The task is to pick, from 10 crystals that contain calcium, one with a density of 4.593 g/cm³, allowing 0.100 g/cm³ either way. The density of each candidate is calculated with SevenNet-0 in SevenNet, one at a time.

Here are the candidates with their mean atomic mass, which is known in advance.

```
candidate,structure,mean atomic mass (u)
Ca3PF3,Pm-3m,29.7
CaZr2PbO6,P4mm,52.6
BaCaRu2O6,I-42m,47.6
BaCaTi2O6,I-42m,36.9
Ca3GeN,Pm-3m,41.4
BaCaTiSnO6,I-4,44.0
Ba2CaWO6,I4/m,59.5
CaV2O6,Fm-3m,26.4
CaNbO3,cubic perovskite,36.2
CaGeSnO5,C2/c,38.9
```

To choose among the candidates, we relied on a trend seen in earlier results for crystals that contain calcium: a higher mean atomic mass mostly goes with a higher density. Our first choice is CaGeSnO5, with a calculated density of 4.836 g/cm³. The result is above the target. Following the rule of thumb, we turn to a lower mean atomic mass and try BaCaTi2O6 (36.9 u), which gives 4.948 g/cm³. The result for BaCaTi2O6 moved away from the target, against the rule of thumb. So the mean atomic mass is not all that counts, and we continue the search. We need to bring the value down, so the next crystal should have a lower mean atomic mass. We pick CaNbO3 (36.2 u) and get 4.531 g/cm³. This is the crystal we were looking for, so the search ends here after three runs.